Hf4ZnSn (C2/m): finding the biaxial strain in the (001) plane that gives the wanted density

This search looks for the biaxial strain in the (001) plane giving Hf4ZnSn (C2/m) a density of 11.229 g/cm³, with a tolerance of 0.030 g/cm³. Each run is a revPBE calculation in SIESTA 5.4.2. We can run at -3, -1.5, 0, +1.5 and +3 % and at no other settings.

First run at 0 %: 11.637 g/cm³.

Current result too high. Physically, stretching a crystal usually lowers its density. That points towards +1.5 %, which returns 11.441 g/cm³.

Drawing a straight line through the last two points puts the target near +3.1 %. We run the nearest available setting, +3 %, and get 11.240 g/cm³.

That is within the tolerance of the target, so the search stops here after three runs.